Which of 10 films that contain chlorine has an ionisation energy of 5.46 eV, to within 0.07 eV? The ionisation energy is obtained candidate by candidate from r2SCAN calculations in VASP. Each candidate's band gap has been determined in earlier calculations. The values are as follows.

\begin{tabular}{lrrr}
\hline
candidate & crystal structure & film & band gap (eV) \\
\hline
CsTlICl(110) & P4mm & 13.7 Å & 3.4 \\
LiCl(110) & rock salt & 9.0 Å & 5.8 \\
MgCdAsCl(11-20) & P3m1 & 6.6 Å & 1.0 \\
PbClF(11-20) & P6\_3/mmc & 6.4 Å & 3.8 \\
CuCl(110) & zinc blende & 7.5 Å & 2.0 \\
Rb2SnCl6(111) & Fm-3m & 11.7 Å & 3.3 \\
Rb2TeCl6(111) & Fm-3m & 18.3 Å & 2.8 \\
KClO3(11-20) & R3m & 14.3 Å & 5.8 \\
Li3ICl2(110) & I4/mmm & 8.2 Å & 5.7 \\
Na3BrCl2(110) & I4/mmm & 5.7 Å & 5.6 \\
\hline
\end{tabular}

In earlier work on films that contain chlorine, crystals with a larger band gap were mostly found to have a higher ionisation energy. The search uses this tendency to select candidates.

The search begins with Rb2SnCl6(111), whose ionisation energy comes out as 7.23 eV. The value lies above the target. The search therefore moves to MgCdAsCl(11-20), with a smaller band gap of 1.0 eV, and obtains 5.23 eV. The value lies below the target. The search therefore moves to CuCl(110), with a larger band gap of 2.0 eV, and obtains 5.41 eV. With its result inside the tolerance, this crystal is the one sought, and no further candidates are examined.